A wanted work function among films with (100) faces

Which of 9 films with (100) faces has a work function of 4.07 eV, within 0.09 eV? This is found by calculations with LDA in SIESTA, one candidate at a time.

Values of mean nearest-neighbour distance from earlier calculations are available for all candidates. They are shown here.

<table>
<tr><th>candidate</th><th>crystal structure</th><th>film</th><th>mean nearest-neighbour distance (Å)</th></tr>
<tr><td>NiPdSi2(100)</td><td>P2_1</td><td>9.0 Å</td><td>2.3379</td></tr>
<tr><td>NiAs2(100)</td><td>Pnnm</td><td>4.7 Å</td><td>2.2389</td></tr>
<tr><td>Sc2Ni2Sn(100)</td><td>P4/mbm</td><td>3.5 Å</td><td>2.4429</td></tr>
<tr><td>Ir2SeO3(100)</td><td>–</td><td>9 Å, Se at the surface</td><td>2.0065</td></tr>
<tr><td>Y3Au2(100)</td><td>P4/mbm</td><td>8.0 Å</td><td>2.8706</td></tr>
<tr><td>NiGe(100)</td><td>Pnma</td><td>10.6 Å</td><td>2.3314</td></tr>
<tr><td>Ni3SiGe2(100)</td><td>–</td><td>8 Å, Si at the surface</td><td>2.2962</td></tr>
<tr><td>Al4CuRu(100)</td><td>I422</td><td>12.0 Å</td><td>2.4811</td></tr>
<tr><td>SbO2(100)</td><td>C2/c</td><td>8.7 Å</td><td>2.0091</td></tr>
</table>

Earlier results for films with (100) faces show that those with a larger mean nearest-neighbour distance mostly have a smaller work function. This is used to guide the choice.

1. A first calculation is made for SbO2(100). It gives 7.22 eV.
2. The result is too high. A larger mean nearest-neighbour distance is therefore sought. Al4CuRu(100) is chosen (2.4811 Å), and it gives 4.13 eV.

The target of 4.07 eV is met by this crystal. The search stops here.